# Locating the biaxial strain in the (001) plane at which SiC (rock salt) attains a prescribed density

Calculations with PBEsol in Quantum ESPRESSO are used to determine the biaxial strain in the (001) plane at which SiC (rock salt) attains a density of 3.957 g/cm³, to within 0.007 g/cm³. The search is confined to the settings 0, +1, +2 and +3 %, since these are the only ones at which a run can be made.

We begin at 0 %, where the calculation gives 4.053 g/cm³.

It is known that stretching a crystal usually lowers its density. With the current value too high, this fixes the side on which the search must continue, and the run with +2 % returned 3.953 g/cm³. The value is within the tolerance, so the search stops at this point.